### Searching among crystals of space group P-6m2 that contain arsenic for a chosen shear modulus

Which of 9 crystals of space group P-6m2 that contain arsenic has a shear modulus of 95.8 GPa, within 5.0 GPa? Calculations with r2SCAN in the unnamed code are run for one candidate at a time.

The starting point is the formation energy of each candidate, taken from earlier calculations. The table lists them.

| candidate | formation energy (eV/atom) |
|---|---|
| CsBa2AsBr2 | -1.91 |
| RbSn2AsBr2 | -0.82 |
| Ta2AsP | -0.83 |
| RbSr2AsBr2 | -1.85 |
| RbPb2AsBr2 | -1.01 |
| Mo2BAs | -0.17 |
| Mo2SbAs | 0.00 |
| Mo2AsN | -0.18 |
| RbGe2AsBr2 | -0.61 |

Earlier work on crystals of space group P-6m2 that contain arsenic links the formation energy to the shear modulus. Where the formation energy is higher, the shear modulus is mostly higher as well. This guides the selection.

The first candidate is RbPb2AsBr2. Its shear modulus comes out as 13.2 GPa.

This result is too low. A crystal with a higher formation energy is taken next. This is Mo2SbAs, with a formation energy of 0.00 eV/atom, and it gives 97.5 GPa.

This crystal is therefore the one sought, and the search ends.